We are given 12 crystals of space group P4/mbm and wish to find one whose maximum zone-centre phonon frequency without LO shift lies within 30 cm⁻¹ of 880 cm⁻¹. The maximum zone-centre phonon frequency without LO shift is computed for a single candidate at a time, with PBE in VASP. The table lists the candidates together with their mean atomic masses, which are already known.

| candidate | mean atomic mass (u) |
|---|---|
| K3TiF7 | 27.1 |
| Sr2HfSnO6 | 56.8 |
| RbScF4 | 34.4 |
| Na2HCl | 20.6 |
| KSrBr3 | 73.3 |
| RbAlF4 | 31.4 |
| Sr2TiSnO6 | 43.8 |
| LiSc2Ga2 | 47.3 |
| Ca3In2 | 70.0 |
| Li2HCl | 12.6 |
| Sr2ZrSnO6 | 48.1 |
| Ca3Hg2 | 104.3 |

We are guided by earlier results for crystals of space group P4/mbm: within this group, a higher mean atomic mass mostly goes with a lower maximum zone-centre phonon frequency without LO shift. Starting with Sr2HfSnO6, the calculation gives 787 cm⁻¹. Since the value is too low, we choose LiSc2Ga2, with a lower mean atomic mass of 47.3 u, and obtain 392 cm⁻¹. The value for LiSc2Ga2 lies further from the target than before. The mean atomic mass is evidently not all that counts, and we proceed. Since the value is too low, we choose Li2HCl, with a lower mean atomic mass of 12.6 u, and obtain 889 cm⁻¹. With this result we have found the crystal sought, and the search ends.